## Finding the biaxial strain in the (100) plane that gives LuYSi2O7 (C2/m) the wanted effective hole mass

The question here is which biaxial strain in the (100) plane gives LuYSi2O7 (C2/m) an effective hole mass of 2.775 mₑ, within 0.010 mₑ, and we settled it with r2SCAN+rVV10 calculations in VASP. Each structure was first relaxed with r2SCAN, and these calculations started from the result. Calculations are available only at -1.5, -1, -0.5 and 0 %, so the answer is limited to these settings.

The search began at 0 %, where the value is 2.617 mₑ. With the first run at an extreme setting giving too low a value, there was only one way to go, and -0.5 % was run next, giving 2.694 mₑ.

By a linear estimate from the last two results the target lies near -1.03 %, so the next run was at -1 %, the closest available, giving 2.776 mₑ. The target, 2.775 mₑ, is thus reached within the tolerance after three runs, and the search ends.